## Matching a chosen minimum direct gap within crystals that contain arsenic

Aim: among 16 crystals that contain arsenic, find one with a minimum direct gap of 0.4 eV, within 0.1 eV. Candidates are calculated one by one with HLE17 in VASP 6.6.1. Relaxation of the structures was done first, with r2SCAN. The candidates, with their known mean atomic mass:

| candidate | structure | mean atomic mass (u) |
|---|---|---|
| AlIn2SbAs2 | Cm | 88 |
| AlInSbAs | P3m1 | 85 |
| B2AsP | Cm | 32 |
| Ba3As2O8 | R-3m | 53 |
| AlInAsP | R3m | 62 |
| Al2GaSbAs2 | I-4m2 | 66 |
| Ga2AsP | Cm | 61 |
| Al2GaAs2P | I-4m2 | 51 |
| Al3In2As3P2 | R3m | 60 |
| MgAs2O6 | P-42_1m | 30 |
| ZnBeSn2As4 | I-42m | 76 |
| AlIn2As2P | Cm | 73 |
| AlAs | P4_2/mnm | 51 |
| Ga2BSbAs2 | P3m1 | 70 |
| Al3B2As3P2 | R3m | 39 |
| Al3GaInAs5 | R3m | 64 |

Earlier results suggest a rule for crystals that contain arsenic. Those with a higher mean atomic mass mostly show a smaller minimum direct gap, and the next candidate is picked accordingly. The search starts with AlIn2SbAs2, whose minimum direct gap comes out at 0.1 eV. Too low. The next candidate should have a lower mean atomic mass, so AlInSbAs (85 u) is tried. It gives 0.2 eV. Since the value is too low, ZnBeSn2As4 is chosen for its lower mean atomic mass of 76 u. Its result is 0.4 eV. That result meets the target of 0.4 eV, and the search stops after three runs.